At what biaxial strain in the (001) plane does the volume per atom of Li2CuSb (F-43m) come to 15.22 Å³ (within 0.02 Å³)? To find out, we ran PET-MAD-S 1.6+D3(BJ) calculations in UPET. Runs can only be done at the following settings: -1, 0, +1 and +2 %.

Starting at 0 %, we get 14.96 Å³. We know that stretching a crystal usually gives it more volume. With the current value too low, that points toward +1 %, which comes out at 15.09 Å³. A linear estimate based on the last two runs lands at about +2.0 %. The run at the nearest setting, +2 %, gives 15.23 Å³. This falls inside the tolerance, so the search is finished.